Which of 10 crystals that contain zirconium has a Fermi velocity of 3.04 ×10⁵ m/s, within 0.20 ×10⁵ m/s? The Fermi velocity is calculated with PBE in Quantum ESPRESSO, one candidate at a time. All structures had been relaxed with r2SCAN before these calculations. For all candidates, the mean atomic mass is known in advance. The values are as follows.

| candidate | structure | mean atomic mass (u) |
|---|---|---|
| ZrTiN2 | R-3m | 41.8 |
| ZrMoN2 | R-3m | 53.8 |
| ZrAg | P4/nmm | 99.5 |
| ZrN | rock salt | 52.6 |
| ZrCu | P4/nmm | 77.4 |
| ZrTiN2 | P4/mmm | 41.8 |
| ZrWC2 | P-6m2 | 74.8 |
| ZrWGe2 | P-6m2 | 105.1 |
| ZrTl | P4/nmm | 147.8 |
| LiZr | P4/nmm | 49.1 |

Among crystals that contain zirconium, a higher mean atomic mass has mostly gone with a lower Fermi velocity in earlier results. The choice of candidates follows this. Starting with ZrMoN2, the result is 4.83 ×10⁵ m/s. The value lies above the target. Next comes ZrCu, which has a higher mean atomic mass, namely 77.4 u, and gives 4.82 ×10⁵ m/s. To bring the value down, a candidate with a higher mean atomic mass is taken: ZrWGe2, at 105.1 u. The result is 3.72 ×10⁵ m/s. A value above the target calls for a higher mean atomic mass. The choice is ZrTl, whose mean atomic mass is 147.8 u, and its result is 3.07 ×10⁵ m/s. This crystal fulfils the condition. The search ends after four runs.